### Tuning the mean nearest-neighbour distance of ZnTe (zinc blende) by strain along [111] under uniaxial stress

This section determines the strain along [111] under uniaxial stress for which ZnTe (zinc blende) has a mean nearest-neighbour distance of 2.6186 Å, with a tolerance of 0.0010 Å. The calculations were done with VASP at the PBEsol level. Permitted settings for the runs: -1.6, -0.8, 0, +0.8 and +1.6 %.

The search starts at -1.6 %, with a result of 2.6102 Å.

The last value is too low. Because stretching a crystal usually moves its atoms apart, the search moves to 0 %. The result there is 2.6278 Å.

A straight line through the last two runs reaches the target at about -0.84 %. The nearest available setting is -0.8 %, which gives 2.6188 Å.

The deviation from the target is within the tolerance, which ends the search.